The question is which of the 13 films that contain sulfur reaches a minimum direct gap of 1.72 eV within 0.10 eV. Each candidate gets its own calculation with PBE in VASP. For each candidate, the mean nearest-neighbour distance is already known from earlier calculations. The values follow.

| candidate | crystal structure | film | mean nearest-neighbour distance (Å) |
|---|---|---|---|
| ZrSO(100) | P4/nmm | 5.4 Å | 2.29 |
| CuInS2(110) | I-42d | 5.9 Å | 2.31 |
| SnS(010) | Pnma | 6.0 Å | 2.51 |
| Cd2TeS(110) | – | 9 Å, S at the surface | 2.62 |
| BeCd2Se2S(010) | Imm2 | 6.1 Å | 2.36 |
| Hf5S2O8(001) | – | 13 Å, S at the surface | 2.12 |
| Cd3TeSeS(100) | Imm2 | 6.6 Å | 2.62 |
| CaSO4(110) | F-43m | 6.0 Å | 1.61 |
| Zn3Cd2S5(11-20) | R3m | 7.9 Å | 2.36 |
| BaS(001) | rock salt | 19.3 Å | 3.16 |
| La2SO6(001) | C2/c | 16.1 Å | 1.87 |
| CdS(110) | zinc blende | 6.3 Å | 2.51 |
| Pb5Se4S(010) | Immm | 9.3 Å | 2.99 |

The candidates are films that contain sulfur. In earlier results for such crystals, a larger mean nearest-neighbour distance mostly went with a smaller minimum direct gap. This rule guides the search.

The first calculation, for SnS(010), gives 1.03 eV. Since this falls short of the target, the search moves to a smaller mean nearest-neighbour distance. ZrSO(100) has 2.29 Å and gives 1.67 eV. This crystal matches the target. The search ends after two runs.